Question: which strain along [001] under uniaxial stress gives ZrHf3S8 (C2/m) a volume per atom of 21.693 Å³, to within 0.020 Å³? Runs with VASP at the PBE+D3(BJ) level settle it. The calculations are limited to -0.8, 0, +0.8 and +1.6 %.

The first run, at +1.6 %, gives 21.810 Å³.

0 % is run next, because the value is too high and stretching a crystal usually gives it more volume. It gives 21.582 Å³.

From a straight line through the last two runs, the estimate is +0.78 %. The run at +0.8 %, nearest to it, gives 21.697 Å³.

That meets the target: +0.8 % gives 21.697 Å³, after three runs.

Every run, listed in the order it was made:

| strain (%) | volume per atom (Å³) |
|---|---|
| 1.6 | 21.810 |
| 0 | 21.582 |
| 0.8 | 21.697 |